A search over crystals of space group P-6m2 for a set band gap

This example searches among 8 crystals of space group P-6m2. The goal is a band gap of 0.7 eV, within 0.1 eV. Each run calculates one candidate with rSCAN in VASP. All structures were first relaxed. This was done with r2SCAN+rVV10. Each candidate comes with a known mean atomic mass, shown in the table.

```
candidate	mean atomic mass (u)
GaBSb2	81
GaBP2	36
GaBAs2	58
CdSnS2	74
InBN2	38
CdSnTe2	122
GaBN2	27
AlBN2	16
```

What do earlier results tell us? For crystals of space group P-6m2, the band gap is mostly smaller when the mean atomic mass is higher. We pick candidates with this in mind. For GaBAs2, the first candidate, we get 0.3 eV. The value falls short of the target. Next is InBN2, with a lower mean atomic mass, namely 38 u. The calculation gives 0.0 eV. For InBN2 the value moved the wrong way. The rule of thumb fails here. The mean atomic mass alone does not decide the result. We continue. We are too low. A crystal with a lower mean atomic mass should help. AlBN2 has 16 u and gives 2.8 eV. A linear estimate from the last two results gives a mean atomic mass of about 32 u. Among the crystals left, GaBP2 is nearest, at 36 u. There we get 0.7 eV. This is the crystal sought. We found it after four runs.